To find the biaxial strain in the (001) plane giving Sc2Se3 (Pnma) a density of 5.07 g/cm³ (tolerance 0.01 g/cm³), a series of PBEsol calculations was carried out in VASP. Calculations are available only at 0, +1.5, +3 and +4.5 %.

At 0 %, the first calculation gives 5.32 g/cm³.

At this stage the result is too high. It is known that stretching a crystal usually lowers its density, so the search moved to +1.5 %, which gave 5.24 g/cm³.

A linear estimate from the last two runs puts the target at roughly +4.7 %. The closest setting available is +4.5 %, and it gives 5.07 g/cm³.

The result is within the tolerance, and no further runs are needed.